Among 8 crystals of space group Imm2 that contain phosphorus, we look for one whose volume per atom is 22.36 Å³, to within 0.50 Å³. Each candidate is calculated separately with LDA, using GPAW. Below, the candidates are listed with their mean atomic mass, which we know beforehand.

```
candidate  mean atomic mass (u)
Al2GaBi2P                    95
In3Sb2P                     103
Al3Sb2P                      59
TaNbP2                       84
BaSrLi2P2                    50
Ga4PN3                       44
Ga3Sb2P                      81
Al2InAs2P                    58
```

Earlier results for crystals of space group Imm2 that contain phosphorus show that those with a higher mean atomic mass mostly have a larger volume per atom. We use this to guide the choice of candidates.

The calculation for Ga3Sb2P comes first and gives 24.87 Å³. That lies above the target, so we look for a lower mean atomic mass. The choice is Al2InAs2P, whose mean atomic mass is 58 u, and the result is 23.02 Å³. The last two results give a linear estimate. The target should lie at a mean atomic mass of about 50 u. Among those left, BaSrLi2P2 is closest at 50 u. It yields 22.60 Å³. This crystal is the one we were looking for, so the search ends here.